### Biaxial strain in the (10-10) plane required for a target density in Ti2AlC (P6_3/mmc)

Ti2AlC (P6_3/mmc): the biaxial strain in the (10-10) plane is sought at which the density equals 3.862 g/cm³ within 0.020 g/cm³. Runs use PBEsol in the unnamed code. Runs are available only at 0, +1.5, +3 and +4.5 %.

At 0 % the result is 4.107 g/cm³. The value is too high. Since stretching a crystal usually lowers its density, the next setting is +1.5 %, which gives 4.009 g/cm³. The value moved toward the target without reaching it, so the next run goes further, to +4.5 %. It gives 3.821 g/cm³. Bracketed by +1.5 % and +4.5 %. The run at +3 % gives 3.914 g/cm³. The search stops with no accepted setting. The results for +3 % and +4.5 %, which are neighbouring settings, enclose the target of 3.862 g/cm³, but both miss the tolerance. +4.5 % gives the nearest value, 3.821 g/cm³. A linear estimate places the target near +3.8 %.